We search 16 crystals that contain lanthanum for a minimum direct gap of 4.579 eV, within 0.200 eV. Each candidate is calculated in turn with HSE06@PBE in GPAW 26.7.0. Before these calculations, all structures had been relaxed with PBEsol. For each candidate, the mean atomic mass is known in advance. The values are:

```
candidate           mean atomic mass (u)
LaCd2SbO6 (R-3)                    58.15
KLaTe2 (R-3m)                     108.30
CsLaS2 (R-3m)                      83.98
CaLa2ZrO6 (P2_1/c)                 50.51
La2Zr2O7 (Fd-3m)                   52.02
LaMg2SbO6 (R-3)                    40.53
LiLa2TaO6 (P2_1/c)                 56.17
NaLaMg4Bi4 (P2/m)                 109.50
NaLaMg4As4 (P2/m)                  55.88
LaYTa2O8 (C2)                      59.81
La2LuYO6 (P3m1)                    63.77
LaYGa2O6 (I-42m)                   46.33
BaLaAlO4 (I4mm)                    52.46
LaInTeS (R3m)                     103.35
LaYS3 (P3m1)                       64.80
LaAgO2 (P6_3/mmc)                  69.69
```

For crystals that contain lanthanum, a higher mean atomic mass mostly goes with a smaller minimum direct gap. The choice of candidate follows this.

The search begins with NaLaMg4Bi4. The calculated minimum direct gap is 0.805 eV. The result falls short of the target. We move to LaYTa2O8, with a lower mean atomic mass of 59.81 u, and get 5.998 eV. The linear estimate for the mean atomic mass is about 73.39 u. LaAgO2 comes closest among the remaining candidates, at 69.69 u. Result: 4.572 eV. This crystal is the one that was looked for.